The biaxial strain in its plane at which the band gap of CdI2 (single layer) reaches 2.544 eV within 0.006 eV is sought. It is determined by PBE calculations with VASP 6.6.1. Calculations can be carried out only at 0, +1, +2 and +4 %.

The calculation at 0 % yields 2.477 eV. A result below the target was obtained at the very first setting, which lay at one end of the range. Only one direction was therefore left open, and +2 % was run next, giving 2.533 eV.

Continuing in the same direction, a run at +4 % gives 2.561 eV. No setting meets the target. The target of 2.544 eV lies between the results for the neighbouring settings +2 % and +4 %, but neither result is within the tolerance. The closest is +2 %, with 2.533 eV. A straight-line interpolation between the two reaches the target at about +2.8 %.